Which of 10 crystals of space group Cmcm has a density of 1.80 g/cm³, to within 0.30 g/cm³? The density is obtained candidate by candidate from PBE calculations in VASP 6.6.1.

Already known for all candidates is the mean atomic mass, shown in the table below.

\begin{tabular}{lr}
\hline
candidate & mean atomic mass (u) \\
\hline
BiS & 120.52 \\
GaSb2 & 104.41 \\
Mg & 24.30 \\
Al2H & 18.32 \\
SiBi2Te5 & 135.51 \\
RbAs2 & 78.44 \\
Hf & 178.49 \\
ZrHf2Ge3 & 111.02 \\
K & 39.10 \\
SiB & 19.45 \\
\hline
\end{tabular}

Among crystals of space group Cmcm, a higher mean atomic mass has in earlier results mostly gone together with a higher density, and the selection follows this relation.

The first candidate is K, with a density of 0.88 g/cm³. Since the result is too low, RbAs2 is chosen next for its higher mean atomic mass (78.44 u). Its calculation yields 1.87 g/cm³. This crystal thus meets the target of 1.80 g/cm³ within the tolerance and ends the search after two runs.